### Finding the biaxial strain in the (001) plane that gives AlInCu2O4 (P2/m) a chosen band gap

Calculations with PBEsol+U in SIESTA are used to find the biaxial strain in the (001) plane at which the band gap of AlInCu2O4 (P2/m) comes to 1.124 eV, within 0.004 eV. The crystal structures had been relaxed with PBE before these calculations. The choice is limited to -2.4, -1.6, -0.8 and 0 %, since these are the only settings at which runs can be made.

The result of the first run, at 0 %, is 1.068 eV. The search began at the edge of the available settings, where the result came out too low. This leaves one direction open, and the run with -1.6 % gives 1.126 eV. This is within the tolerance of the target, so the search ends after two runs.